### Substitution energy across lead-doped crystals: finding a match to the target

Out of 14 lead-doped crystals, which one has a substitution energy of 2.4 eV within 0.2 eV? Candidates are calculated one at a time with PBEsol in VASP to answer this.

For each candidate, the distance to the site's neighbours is known from previous calculations and is shown below.

| candidate | crystal structure | defect | mean distance to neighbours (Å) |
|---|---|---|---|
| MgVCrO4 | Imma | Pb-doped, cell of 28 atoms | 2.329 |
| La2O3 | P-3m1 | Pb-doped, cell of 45 atoms | 2.559 |
| Al6Ga | R-3m | Pb-doped, cell of 28 atoms | 2.959 |
| Al5Cu | P-3m1 | Pb-doped, cell of 24 atoms | 2.891 |
| AlAgTe2 | P3m1 | Pb-doped, cell of 36 atoms | 3.030 |
| Al5Co2 | P6_3/mmc | Pb-doped, cell of 28 atoms | 2.696 |
| GaCuSn2O6 | R3 | Pb-doped, cell of 40 atoms | 2.405 |
| GaInSbP | P3m1 | Pb-doped, cell of 36 atoms | 2.773 |
| Al4BSbAs4 | Cm | Pb-doped, cell of 30 atoms | 2.784 |
| YNiBi | half-Heusler | Pb-doped, cell of 24 atoms | 2.778 |
| FeSbO3 | R3c | Pb-doped, cell of 30 atoms | 2.509 |
| BiSbTe3 | – | Pb-doped, sheet, cell of 20 atoms | 3.166 |
| TiAlNi2 | Heusler | Pb-doped, cell of 32 atoms | 2.672 |
| Ga2InN3 | P6_3mc | Pb-doped, cell of 36 atoms | 2.204 |

In earlier results for lead-doped crystals, those with a larger distance to the site's neighbours have mostly had a lower substitution energy, and this guides the choice here. Starting with Pb-doped FeSbO3, the calculation gives 0.5 eV. That is too low, so the next candidate should have a distance to the site's neighbours that is smaller: Pb-doped Ga2InN3, with 2.204 Å. It gives 2.2 eV. This is the crystal we were looking for, so the search stops here.